Calculations with PBE in Quantum ESPRESSO 7.5 are used to find the pressure that gives Al (fcc) a density of 2.90 g/cm³, with a tolerance of 0.01 g/cm³. Runs are available at 0, 1.5, 3, 4.5 and 6 GPa and at no intermediate or further settings.

The run at 0 GPa is the first and gives 2.73 g/cm³. Because pressure raises the density, a value that is too low indicates which side to search. The next setting was 3 GPa, and the result was 2.82 g/cm³. Drawing a straight line through the last two points puts the target near 5.7 GPa. The run at 6 GPa, the nearest available setting, gives 2.91 g/cm³. This meets the target within the tolerance. The search stops here, with three runs made in total.

The following table gives every run described above, in the order performed.

```
pressure (GPa),density (g/cm³)
0,2.73
3,2.82
6,2.91
```